**Screening crystals that contain indium for their formation energy**

Using LDA in CP2K 2026.2, we calculate the formation energy of 10 crystals that contain indium one by one until a value of −1.4232 eV/atom, within 0.0600 eV/atom, is found.

We begin from the volume per atom of the candidates, taken from earlier calculations and given in the table that follows.

| candidate | structure | volume per atom (Å³) |
|---|---|---|
| Ga3InSb3As | Cm | 27.712 |
| In4AsN3 | P-43m | 17.893 |
| Ga2InCuO4 | P-6m2 | 11.592 |
| ScAlIn2O6 | P-6m2 | 11.610 |
| AlGa2InBi3As | Cm | 29.767 |
| In2Ni3Bi2 | C2/m | 18.312 |
| La2Sc2InN5 | C2/m | 13.989 |
| AlGaIn2Se6 | P-6m2 | 23.851 |
| AlGaIn2As4 | R3m | 24.890 |
| GaInCu2O4 | R-3m | 12.069 |

Earlier results for crystals that contain indium show that those with a larger volume per atom mostly have a higher formation energy. We use this to guide the choice among the candidates. Starting with AlGaIn2Se6, we obtain a formation energy of −0.4700 eV/atom. The result lies above the target, and we therefore turn to a crystal with a smaller volume per atom: In4AsN3, whose volume per atom is 17.893 Å³. It gives −0.0226 eV/atom. With In4AsN3 the value moves away from the target, which shows that the volume per atom is not the only factor. We carry on with the search. To bring the value down, the next candidate is ScAlIn2O6, with a smaller volume per atom, namely 11.610 Å³. Its result is −2.6677 eV/atom. From a straight line through the two latest results, the target should be near a volume per atom of 14.566 Å³. The nearest candidate left is La2Sc2InN5, at 13.989 Å³, with a result of −1.4582 eV/atom. With this value inside the tolerance, the search is complete after four runs, and this crystal is the one sought.